For Li2MnN2 (P-3m1), I want to know at which share of N replaced by C the lattice parameter a equals 3.009 Å to within 0.001 Å. I run the unnamed code with r2SCAN at a series of settings to find out. I have set up calculations at 0, 4.17, 6.25 and 12.5 % only. Settings between these values are not possible.

I started at 0 %, which gives 3.000 Å. First run: extreme setting, value too low. Remaining settings lie on one side. Run at 4.17 % gives 3.009 Å. This result lies within the tolerance, and I ended the search at this point.